### Which of the crystals of two elements reaches a target density

The question is which of 11 crystals of two elements has a density of 5.97 g/cm³, to within 0.20 g/cm³. We answer it with PBEsol calculations in the unnamed plane-wave code, one candidate at a time. The table collects the mean atomic mass of the candidates, which we know before starting.

```
candidate     structure  mean atomic mass (u)
RuP2               Immm                 54.34
MgO         zinc blende                 20.15
TiAg             P4/nmm                 77.87
TiAl               C2/m                 37.42
TaAl3            P4/mmm                 65.47
Ga4Ag3           I4/mmm                 86.07
V2Si           P6_3/mmc                 43.32
Zn2Au      antifluorite                109.24
AlCu3             Pm-3n                 54.41
Ag5Sn                C2                109.68
Hg3As2            Pn-3m                150.32
```

The choice follows a trend from earlier results for crystals of two elements: those with a higher mean atomic mass mostly show a higher density. Starting with Zn2Au, we find a density of 10.13 g/cm³. Since the result is too high, the next candidate has a lower mean atomic mass. For V2Si (43.32 u), we obtain 5.68 g/cm³. The last two results place the target at a mean atomic mass of about 47.62 u on a straight line. Nearest among the remaining crystals is RuP2 (54.34 u), which gave 6.18 g/cm³. Search terminated without result. From the results so far and the search rule, the sought crystal should have a mean atomic mass between 43.32 u and 54.34 u. None of the untried candidates falls in this interval. Closest value obtained: 6.18 g/cm³, for RuP2.